Selecting from crystals that contain chlorine for a required density

Among 12 crystals that contain chlorine, we search for one whose density is 4.2 g/cm³ within 0.1 g/cm³. The candidates are calculated one by one with PET-MAD-S 1.6, using UPET 0.3.1.

The table below lists the mean atomic mass of each candidate, which is already known.

```
candidate               structure  mean atomic mass (u)
LiGaAsCl               I2_12_12_1                 46.76
Na3BrCl2                     Immm                 36.63
Cs2CdHgCl6                  Fm-3m                 79.15
CsKCl2                       Cmcm                 60.73
Li2BrCl                      R-3m                 32.31
CsHgCl3          cubic perovskite                 87.97
Ca2PCl                       P3m1                 36.65
LiHgCl3          cubic perovskite                 62.78
Na2Zr3Cl8                     R3m                 46.40
TiZnCl6                       R-3                 40.74
Ba2AuClO2                    R-3m                 89.85
Cs3RbLi2In2Cl12               R3m                 57.66
```

Earlier results suggest a useful rule for crystals that contain chlorine: those with a higher mean atomic mass mostly have a higher density. The search followed this rule.

For CsHgCl3, the first candidate, the calculated density is 4.8 g/cm³.

The result is above the target. We therefore pick Cs2CdHgCl6, whose mean atomic mass is lower at 79.15 u, and obtain 4.4 g/cm³.

Since the value is too high, the next choice is LiHgCl3, with a lower mean atomic mass of 62.78 u. Its result is 3.6 g/cm³.

It is worth recording how this search ended. The runs completed so far, read alongside the search rule, indicate that the crystal we are looking for should have a mean atomic mass between 62.78 u and 79.15 u. None of the remaining candidates lies in that window, so the search closes without a result. Of the crystals computed, Cs2CdHgCl6 came closest, with 4.4 g/cm³.